We look among 13 crystals of space group R3 for one whose band gap is 0.757 eV, to within 0.100 eV. Each candidate is calculated separately with r2SCAN+rVV10 in the unnamed code.

Known volumes per atom of the candidates, from earlier calculations:

```
candidate,volume per atom (Å³)
Li2BiAsO6,10.698
MgZnGe2O6,9.708
Al3Co4Si,11.356
TiFeCl6,22.839
ZrTiZn2O6,10.850
TiZn2SnO6,10.774
GaAsP2S6,22.600
Cr2SiGeTe6,28.142
TiCoCl6,22.621
AlIn3O6,11.432
GaAsP2Se6,25.431
NaLiTaNbO6,11.232
Sn3TeSe5,27.463
```

Earlier results for crystals of space group R3 show that those with a larger volume per atom mostly have a smaller band gap. That guides the choice here.

NaLiTaNbO6 first. Its band gap is 3.747 eV. Above target. Next is Sn3TeSe5, with a larger volume per atom of 27.463 Å³. Result: 0.578 eV. The last two results, on a straight line, point to a volume per atom of about 26.546 Å³. GaAsP2Se6 is closest with 25.431 Å³ and gives 0.728 eV. That settles it. This crystal is the one looked for.